### Determination of the share of S replaced by Se at which BiSbS3 (R3m) attains a target lattice parameter c

The share of S replaced by Se at which the lattice parameter c of BiSbS3 (R3m) reaches 27.5492 Å, within 0.0500 Å, was sought by calculations at the PBE+D3(BJ) level with VASP. Calculations can be performed only at the following settings: 0, 33.3, 66.7 and 100 %.

The search was started at 100 %. The result was 28.2396 Å. A value above the target was obtained in the first run, which used a setting at one end of the range. The search is therefore continued on the one remaining side, with 33.3 %. The result is 27.5330 Å. The target of 27.5492 Å is thus met within the tolerance, and the search is ended after two runs.